Calculations with rev-vdW-DF2 in CP2K 2026.2 are used to find which of 10 crystals with the wurtzite structure has a mean nearest-neighbour distance of 1.90 Å, within 0.02 Å. They are made for one candidate at a time. The mean atomic mass is already known for all candidates. It is listed in the following table.

```
candidate  mean atomic mass (u)
GePb                        140
CdS                          72
HgS                         116
SiC                          20
ZnS                          49
SiGe                         50
WC                           98
SnC                          65
CdO                          64
WAs                         129
```

Within crystals with the wurtzite structure, earlier results show a higher mean atomic mass mostly paired with a larger mean nearest-neighbour distance, and this is what guides the choice here.

The first candidate is HgS, whose mean nearest-neighbour distance comes out as 2.59 Å. Too high. Following the rule of thumb, we choose SiC, whose mean atomic mass of 20 u is lower, and find 1.89 Å. Its result lies within the tolerance of the target, so this is the crystal sought, found after two runs.